Mean nearest-neighbour distance of SiGe7 (Pmm2) as a function of biaxial strain in the (001) plane

The aim was to find the biaxial strain in the (001) plane at which the mean nearest-neighbour distance of SiGe7 (Pmm2) reached 2.491 Å, within 0.001 Å. This was answered with GFN1-xTB calculations in tblite. No runs were possible between or beyond the listed settings, which were -0.5, 0, +0.5 and +1 %.

The run at 0 % came first and gave 2.487 Å. The result up to this point was too low, and stretching a crystal usually moves its atoms apart. The search therefore went on with +1 %, which gave 2.491 Å. That met the target of 2.491 Å within the tolerance, so the search stopped.